At which biaxial strain in the (0001) plane does the density of Ta9Co2S6 (P-62m) come to 10.69 g/cm³, within 0.02 g/cm³? This is answered with calculations using PBE in VASP. The choice is limited to -1.5, -0.75, 0, +0.75 and +1.5 %, because runs were possible only at these settings.

A first run at 0 % results in 10.52 g/cm³. Up to this point the value was too low. It is known that stretching a crystal usually lowers its density, so the search moved to -0.75 % and obtained 10.60 g/cm³.

The last two runs give a linear estimate of about -1.59 %. The nearest setting to this is -1.5 %, where the result is 10.69 g/cm³. The result lies close enough to 10.69 g/cm³ to count as a match, and the search stopped here.